Calculations with PBE, run in VASP 6.6.1, are used here to find the biaxial strain in the (110) plane that brings the mean nearest-neighbour distance of VMoC2 (P4/mmm) to 2.1255 Å within 0.0007 Å. Here the choice is restricted: a run can be set up at 0, +0.75, +1.5 and +2.25 %, but nowhere else.

The search opens at 0 %, with a result of 2.1334 Å. With the first run at a limit of the range and its value too high, the remaining candidates all lie on one side. Trying +1.5 % next gives 2.1259 Å. That is within the tolerance, so the search ends after two runs.